## Search over share of P replaced by As for a wanted density of SnP (rock salt)

Calculations with PBE in VASP were used to find the share of P replaced by As at which SnP (rock salt) has a density of 5.93 g/cm³, within 0.04 g/cm³. Only 0, 25, 50, 75 and 100 % are available as settings for these runs.

A value of 6.13 g/cm³ was obtained from the first run, at 50 %. Too high a value was obtained, and one run does not show which way to go. A second run at 100 % gave 6.56 g/cm³. The last two runs, joined by a straight line, reach the target at about 27 %. The run at 25 %, the nearest available setting, gave 5.91 g/cm³. This agrees with the target of 5.93 g/cm³ within the tolerance. In total, three runs were made.